Setting thickness of a hydrogen-capped film with (110) faces to reach a chosen minimum direct gap in SiGe (zinc blende)

For SiGe (zinc blende), the question is which thickness of a hydrogen-capped film with (110) faces yields a minimum direct gap of 1.37 eV, within 0.05 eV. The answer is sought through r2SCAN calculations performed with GPAW. Prior to these calculations, all structures were relaxed using PBE. The runs were restricted to 4, 6, 7.9 and 9.9 Å, and no other settings can be evaluated.

The run at 6 Å returns 1.79 eV.

Since the value is too high and the direction is not yet known, 9.9 Å is tried next. The result is 1.34 eV.

With this result inside the tolerance, the search stops.